Which of the crystals that contain germanium comes closest to a target maximum zone-centre phonon frequency without LO shift?

Problem: among 10 crystals that contain germanium, find one with a maximum zone-centre phonon frequency without LO shift within 20.00 cm⁻¹ of 228.92 cm⁻¹. Method: PET-MAD-S 1.6, in UPET, calculating one candidate after another. We start from known values. The mean nearest-neighbour distance of each candidate has been calculated before, and the table shows the results.

\begin{tabular}{lrr}
\hline
candidate & structure & mean nearest-neighbour distance (Å) \\
\hline
Ta2Si3Ge & Amm2 & 2.67 \\
Nb3GeSnC3 & Pm & 2.15 \\
Zr3TaSi2Ge2 & Pm & 2.61 \\
GePb2C & R3m & 2.43 \\
InAu4Ge & P-6m2 & 2.78 \\
GeSn5N8 & Pm & 1.98 \\
ZrTi3Si3Ge & Pm & 2.53 \\
RbLaAl2Ge2 & Pmm2 & 2.79 \\
ZrSi4GeN8 & R3m & 1.86 \\
Ge7Se5S2 & Immm & 2.76 \\
\hline
\end{tabular}

For crystals that contain germanium, earlier results suggest that the maximum zone-centre phonon frequency without LO shift tends to be lower when the mean nearest-neighbour distance is larger. We let this guide the search. A calculation for ZrSi4GeN8 comes first and yields 940.74 cm⁻¹. Too high. We therefore choose InAu4Ge, whose mean nearest-neighbour distance is larger (2.78 Å), and find 146.96 cm⁻¹. A straight line through the last two results puts the target at a mean nearest-neighbour distance of about 2.69 Å. Of the remaining crystals, Ta2Si3Ge comes nearest (2.67 Å), and it gives 303.66 cm⁻¹. From a straight line through the last two results we estimate a mean nearest-neighbour distance of 2.72 Å. The nearest candidate left is Ge7Se5S2, with 2.76 Å, giving 228.97 cm⁻¹. That matches the target of 228.92 cm⁻¹, and the search is complete.